Calculations with PET-MAD-S 1.6 in UPET are used to find the biaxial strain in the (10-10) plane at which Sc3Al3Ga5BN12 (P31m) has a mean nearest-neighbour distance of 1.857 Å, within 0.001 Å. The workflow accepts -3, -2, -1 and 0 % as settings and no others.

At 0 %, the first run yields 1.874 Å.

It is known that stretching a crystal usually moves its atoms apart. As the value so far is too high, -1 % is the appropriate next setting. It yields 1.865 Å.

Drawing a straight line through the last two results puts the target near -1.9 %. The next run uses -2 % and gives 1.857 Å.

That lies within the tolerance, which ends the search.